For Sc3In2N5 (R-3m), we vary the pressure and calculate the lattice parameter c with PET-OMat-S in UPET until it meets 39.0930 Å, within 0.0300 Å. The available runs cover 0, 2, 4 and 8 GPa and no other settings.

A first run at 0 GPa returns 39.3909 Å. Because pressure usually shortens the lattice parameters, a result that is too high points to 2 GPa as the next setting. That run gives 39.2313 Å.

From a linear estimate on the last two points, the target lies at about 3.7 GPa. The run at the nearest setting, 4 GPa, gives 39.0764 Å. The search ends at 4 GPa with 39.0764 Å, close enough to 39.0930 Å, after three runs.